### Adjusting biaxial strain in the (110) plane to obtain a given mean nearest-neighbour distance for Cu2ZnSnSe4 (I-42m)

For Cu2ZnSnSe4 (I-42m), we seek the biaxial strain in the (110) plane that brings the mean nearest-neighbour distance to 2.4655 Å, allowing a deviation of 0.0010 Å. The values come from MACE calculations with MACE-MPA-0. Calculations are available at -2.4, -1.6, -0.8 and 0 % and at no other settings.

Starting at -1.6 % gives a value of 2.4476 Å. So far the result is too low. It is known that stretching a crystal usually moves its atoms apart, and this points the search toward -0.8 %. The value there is 2.4560 Å. According to a straight line through the two most recent results, the target lies at about +0.10 %. Since the nearest setting available is 0 %, the next run is made there and gives 2.4651 Å. This lies within the tolerance of the target, and the search ends after three runs.